For Sr2HfTiO6 (I4/m), the band gap is to be brought to 4.992 eV, within 0.005 eV, by choice of shear strain between [001] and [110]. Each run is a calculation with evGW0@PBEsol in VASP 6.6.1. The geometries come from an earlier relaxation with HSE06. The set of settings for which results can be obtained is limited to 0, +1.5, +3 and +4.5 %.

Starting at 0 % gives 5.080 eV. The first run, made at the end of the available range, gave too high a value. This leaves the settings on one side only. Of these, +1.5 % is next, and it yields 5.079 eV.

Right direction, too short a step. The next run, at +3 %, gives 5.048 eV. From the last two runs, a straight line puts the target near +5.7 %. Taking the closest setting, +4.5 %, gives 4.989 eV. The deviation from the target 4.992 eV is within the tolerance. The search ends here.